Question: for which pressure is the volume per atom of Ba2TaBiS6 (Fm-3m) equal to 25.4 Å³, within 0.1 Å³? I settle it with calculations at the PBEsol level in VASP 6.6.1. Only the following settings can be computed: 0, 2, 4 and 8 GPa.

Starting at 4 GPa, I get 24.7 Å³.

The result is too low. I know that pressure lowers the volume per atom, so the next setting is 0 GPa. It gives 26.0 Å³.

The straight line through the last two runs crosses the target at about 1.8 GPa. I therefore calculate at 2 GPa, the nearest setting, which yields 25.3 Å³.

This satisfies the tolerance, so no further run is needed.

The table below lists every run I made, in the order I made them.

```
pressure (GPa),volume per atom (Å³)
4,24.7
0,26.0
2,25.3
```